**Finding the biaxial strain in the (010) plane that gives MgSiN2 (Pna2_1) a chosen volume per atom**

This section searches for the biaxial strain in the (010) plane that brings the volume per atom of MgSiN2 (Pna2_1) to 10.74 Å³, to within 0.02 Å³, using PBEsol calculations in VASP. Only the settings 0, +1, +2 and +3 % are available for runs.

Starting at +2 %, the calculation gives 10.91 Å³. Here the value is too high, and stretching a crystal usually gives it more volume. This points to 0 % as the next setting, which yields 10.66 Å³. A straight line through the last two runs reaches the target at about +0.6 %. The nearest available setting is +1 %, which gives 10.78 Å³. The search ends without a match. The target, 10.74 Å³, lies between the results of the neighbouring settings 0 % and +1 %, and both miss it by more than the tolerance. The nearest is +1 % at 10.78 Å³, and linear interpolation places the target near +0.7 %.